**Worked exercise: searching crystals that contain nickel for a given transverse speed of sound**

We are given 11 crystals that contain nickel. We look for one whose transverse speed of sound equals 4.09 km/s to within 0.04 km/s. Each candidate is calculated separately with MACE-MPA-0 in MACE 0.3.16. Before starting, we collect the volume per atom of each candidate. These results come from earlier calculations and appear in the table below.

| candidate | structure | volume per atom (Å³) |
|---|---|---|
| MnFeCoNi | P2/m | 11.22 |
| VCrNi8 | P4/m | 11.14 |
| Fe3NiB2 | Fmm2 | 8.97 |
| CsNiP3O9 | R3 | 16.58 |
| NiIr | Fd-3m | 13.01 |
| Al5Ni | P4/mmm | 15.00 |
| In2Ni3Bi2 | C2/m | 19.84 |
| NiCu3Ru | I4mm | 12.18 |
| CaMg2Ni3H9 | P-3m1 | 7.93 |
| Mn2Fe2CoNiPt2 | Pc | 13.00 |
| Fe2Ni4PdPt | Pmm2 | 12.48 |

We can use a trend found in earlier results for crystals that contain nickel. In these crystals, the transverse speed of sound is mostly lower where the volume per atom is larger. That guides our choice. Step 1: calculate Al5Ni. The result is 3.07 km/s. We are below the target. We therefore move to a smaller volume per atom. The candidate Fe3NiB2 has 8.97 Å³ and gives 4.09 km/s. The result for Fe3NiB2, 4.09 km/s, meets the target of 4.09 km/s. The search took two runs.